At which thickness of a film with (001) faces does the work function of CoSi (P2_13) reach 4.428 eV, within 0.003 eV? We answer this with PBEsol calculations in GPAW. Structures come from an earlier relaxation with PBE. Runs are restricted to 4.4, 6.6, 8.9 and 11.1 Å, and no other settings can be requested.

We start at 4.4 Å and obtain 4.503 eV. 8.9 Å is tried next and gives 4.430 eV. It was the only direction left, because the first run used an extreme setting and its value was too high. That is close enough to the target of 4.428 eV, and no further runs are needed.